### The minimum direct gap of crystals that contain boron: a search for a given value

To find a crystal among 12 crystals that contain boron with a minimum direct gap of 1.3 eV, within 0.2 eV, the candidates were calculated one by one with r2SCAN, using GPAW 26.7.0. Before the search, the mean nearest-neighbour distance of every candidate was available from earlier work, and these values were tabulated as follows.

| candidate | structure | mean nearest-neighbour distance (Å) |
|---|---|---|
| AlBP2 | P3m1 | 2.1031 |
| AlB3N4 | P-43m | 1.6387 |
| AlGa2BAs4 | Cm | 2.2746 |
| Sc2PbB2O7 | R32 | 1.6040 |
| ScB3N4 | P-43m | 1.6919 |
| BaSc2B2O7 | R32 | 1.6194 |
| AlB3As4 | Amm2 | 2.1321 |
| Al5BP6 | P3m1 | 2.2721 |
| HfBN2Cl | I-4m2 | 1.7866 |
| AlB3Sb4 | Amm2 | 2.3322 |
| B2O3 | P3_121 | 1.3669 |
| AlBP2 | P-4m2 | 2.1225 |

Earlier results for crystals that contain boron showed that those with a larger mean nearest-neighbour distance mostly had a smaller minimum direct gap, and this guided the choice of candidates.

The calculation for HfBN2Cl, the first candidate, gave 3.6 eV.

As the result lay above the target, AlBP2 (P-4m2) was taken next for its larger mean nearest-neighbour distance of 2.1225 Å, and it gave 1.0 eV.

A linear estimate from the last two results put the target near a mean nearest-neighbour distance of 2.0837 Å. The closest remaining candidate was AlBP2 (P3m1) (2.1031 Å), which gave 1.2 eV.

With this result the crystal being looked for had been found, after three runs.